Finding the pressure that gives PdPtTe2 (P-3m1) a chosen volume per atom

Calculations with PBEsol, run in VASP, can tell us at which pressure the volume per atom of PdPtTe2 (P-3m1) comes to 21.041 Å³, within a tolerance of 0.030 Å³. Only the following settings can be computed: 0, 1, 2, 3 and 4 GPa.

Starting at 0 GPa, the calculation returns 21.218 Å³.

With the current result too high, physics offers a clear hint: pressure lowers the volume per atom. Following that hint, the search moves to 1 GPa, which gives 21.051 Å³.

With this, the target of 21.041 Å³ is met within the tolerance, and no further runs are needed.